**Which of the films that contain tungsten meets a density of states near the Fermi level target**

Aim: among 11 films that contain tungsten, find one with a density of states near the Fermi level of 0.72 states/eV per atom, within 0.02 states/eV per atom. Candidates are calculated one by one with PBEsol in the unnamed code.

Earlier calculations give the following mean nearest-neighbour distance for the candidates.

```
candidate,crystal structure,film,mean nearest-neighbour distance (Å)
RuWO4(010),Cmmm,6.8 Å,1.94
W2Mo(10-10),CdI2 type,3.9 Å,2.46
WMo2(001),Cmcm,11.1 Å,2.65
Nb2VWO8(010),Cmm2,3.4 Å,1.94
CrW2MoN4(010),Cm,4.2 Å,2.01
VWN2(100),Imm2,9.8 Å,2.05
NbWCN(11-20),P3m1,4.4 Å,2.07
TaWC(11-20),P3m1,7.7 Å,2.09
TiW7(010),Cmmm,11.2 Å,2.68
TiW(010),Cmmm,9.0 Å,2.66
AlW2(001),Fmmm,19.6 Å,2.66
```

For films that contain tungsten, mean nearest-neighbour distance and density of states near the Fermi level have mostly risen together in earlier results: a larger mean nearest-neighbour distance, a higher density of states near the Fermi level. Candidates are picked accordingly.

1. Starting with TiW(010), the density of states near the Fermi level comes out as 1.41 states/eV per atom.
2. A smaller mean nearest-neighbour distance should lower the result. Candidate Nb2VWO8(010) (1.94 Å) gives 0.36 states/eV per atom.
3. Being below the target, this result points to a crystal with a larger mean nearest-neighbour distance. W2Mo(10-10), whose mean nearest-neighbour distance is 2.46 Å, gives 1.01 states/eV per atom.
4. Since the value is above the target, TaWC(11-20) follows, with its smaller mean nearest-neighbour distance of 2.09 Å. It gives 0.72 states/eV per atom.

The target was 0.72 states/eV per atom, and this crystal meets it. Search stopped after four runs.